## Determination of the pressure that yields a target volume per atom in Cs2LiYCl6 (Fm-3m)

At which pressure does the volume per atom of Cs2LiYCl6 (Fm-3m) come to 25.658 Å³, within 0.200 Å³? This is determined from PET-OMat-S+D3(BJ) calculations carried out in UPET 0.3.1. Within the present scheme, calculations are possible exclusively at 0, 1.5, 3 and 6 GPa.

At 0 GPa, the first calculation yields 28.351 Å³.
The current value is too high. It is known that pressure lowers the volume per atom. The search therefore moves to 3 GPa, which yields 25.672 Å³.
The result is within the tolerance, so the search is complete after two runs.